## Following the volume per atom of NbCrO4 (I-4m2) as the biaxial strain in the (110) plane changes, up to the target value

For NbCrO4 (I-4m2), where does the volume per atom hit 12.630 Å³, to within 0.010 Å³, as we vary the biaxial strain in the (110) plane? We find out with SevenNet-l3i5 in SevenNet. Keep in mind, though, that runs are possible at -0.5, 0, +0.5 and +1 % and nowhere in between.

First we try +1 %. That gives 12.719 Å³. The value so far is too high, and since stretching a crystal usually gives it more volume, the next setting to try is +0.5 %, which gives 12.660 Å³. We're heading in the right direction, just not far enough yet. Going on to -0.5 % gives 12.540 Å³. The target is somewhere between -0.5 % and +0.5 %. We pick 0 %, which lies between them, and that gives 12.602 Å³. What we end up with is a target, 12.630 Å³, caught between 0 % and +0.5 %, two adjacent settings whose results both miss it by more than the tolerance. Of the two, 0 % comes closer, giving 12.602 Å³, and a linear estimate between them places the target at about +0.24 %.